Which of the crystals of space group I4mm has the Young's modulus we want?

Calculations with PET-OMat-S in UPET are made one candidate at a time, to find which of 11 crystals of space group I4mm has a Young's modulus of 64.60 GPa, within 10.00 GPa.

Earlier calculations already give the volume per atom of each candidate, as the table shows.

```
candidate	volume per atom (Å³)
Cu2AgAuSn2	18.7
NiIrRu	13.1
Co3Ni2Cu2	11.1
Cs2NiBrCl5	32.2
Mn2Fe2Co	11.3
Nb2VSi5Ge	14.5
Ta3Nb4N7	11.0
BaZn3Ga	22.8
Al2NiAgRu	13.9
CeNi2SiGe	16.1
Ta4CrRu3N4	12.0
```

Guided by earlier results for crystals of space group I4mm, the search relies on the finding that those with a larger volume per atom mostly show a lower Young's modulus.

The first candidate is Co3Ni2Cu2, and its Young's modulus comes out as 207.23 GPa.

Too high, then. Next is CeNi2SiGe, whose volume per atom of 16.1 Å³ is larger, and it yields 133.69 GPa.

A linear estimate aims at a volume per atom of about 20.8 Å³, and BaZn3Ga, at 22.8 Å³, is the nearest candidate remaining. It gives 47.88 GPa.

To bring the value up, a crystal with a smaller volume per atom is chosen: Cu2AgAuSn2, at 18.7 Å³. It gives 69.76 GPa.

That matches the target of 64.60 GPa, so this crystal is the one sought.